This search goes through 12 crystals with the wurtzite structure one at a time, calculating the minimum direct gap with mBJ in VASP, until one reaches 4.1 eV within 0.1 eV. The crystal structures had been relaxed beforehand with PBEsol. For all candidates the mean atomic mass is already available:

```
candidate	mean atomic mass (u)
MgO	20
CdS	72
AlAs	51
GaN	42
ZnO	41
InN	64
SiC	20
AlN	20
BeO	13
CdSe	96
BP	21
MgSe	52
```

Earlier results for crystals with the wurtzite structure suggest that the minimum direct gap is mostly smaller where the mean atomic mass is higher, and the search uses this as a guide. The first candidate is CdS, with a minimum direct gap of 2.7 eV. Below the target, hence a lower mean atomic mass: MgSe, with 52 u, gives 4.1 eV. This crystal matches the target of 4.1 eV, and the search stops.